I sought the biaxial strain in the (10-10) plane at which the volume per atom of Ba2SrSi6 (P-3m1) reaches 23.45 Å³ within 0.04 Å³, using PET-OMAD-S calculations in UPET. Calculations can be carried out only at the following settings: -1.5, -0.75, 0, +0.75 and +1.5 %.

The initial calculation at 0 % resulted in 23.87 Å³.

It is known that stretching a crystal usually gives it more volume. As my value so far was too high, I moved to -0.75 %, where the calculation gave 23.67 Å³.

The last two runs, joined by a straight line, point to about -1.58 %. At -1.5 %, the closest available setting, I obtained 23.47 Å³.

This lies within the tolerance around the target of 23.45 Å³, so I ended the search after three runs.